### Finding the strain along [110] under uniaxial stress that gives ZnSe2 (Pa-3) a chosen volume per atom

The target is a volume per atom of 20.03 Å³ for ZnSe2 (Pa-3), within 0.01 Å³, and the variable to adjust is the strain along [110] under uniaxial stress. Each run was a calculation with PBEsol in VASP 6.6.1. For this part of the report, the only settings that could be modelled were -3, -2, -1 and 0 %.

A first run was made at 0 %, and the result is 20.28 Å³. It is known that stretching a crystal usually gives it more volume. As the result up to this point was too high, this pointed towards -2 %, which gave 20.11 Å³. The last two runs, joined by a straight line, point to about -2.9 %. At -3 %, the closest setting to that, the value is 20.03 Å³. As this falls within the tolerance, no further runs were needed.